Which of the crystals of space group Pc has the wanted minimum direct gap?

Task: among 14 crystals of space group Pc, find one with a minimum direct gap of 1.6 eV, within 0.2 eV. Each candidate is calculated separately with HSE06 in VASP 6.6.1. The crystal structures were relaxed beforehand with PBEsol, a different method from the one used for these values.

Below, the known mean atomic mass of each candidate is listed:

| candidate | mean atomic mass (u) |
|---|---|
| PdPtI4 | 134.85 |
| MgZnSi2N4 | 25.24 |
| CaZrAu2S4 | 81.69 |
| HfTiS4 | 59.10 |
| ZrSnO4 | 45.66 |
| ZrHfO4 | 55.62 |
| CaLi2ZrS4 | 34.18 |
| TaNbN2 | 75.47 |
| Na2CaZrS4 | 38.19 |
| Ag2HgSiO4 | 63.55 |
| NaLiI2O6 | 37.97 |
| NaAgI2O6 | 48.07 |
| ZrSnS4 | 56.36 |
| PdPtBr4 | 103.52 |

The choice is guided by earlier results for crystals of space group Pc, where a smaller minimum direct gap is mostly found together with a higher mean atomic mass.

We start with NaAgI2O6. Its minimum direct gap comes out as 3.5 eV.

Too high. A higher mean atomic mass is needed, so CaZrAu2S4 (81.69 u) is next, giving 2.1 eV.

The last two results, joined by a straight line, point to a mean atomic mass of about 93.70 u. Of those left, PdPtBr4 with 103.52 u is nearest. It yields 2.2 eV.

Contrary to the rule of thumb, the result for PdPtBr4 lies further from the target, which shows that mean atomic mass is not all that matters. We carry on. With the value above the target, PdPtI4 is chosen for its higher mean atomic mass of 134.85 u. It yields 1.5 eV.

That is within the tolerance, so this crystal is the answer, found after four runs.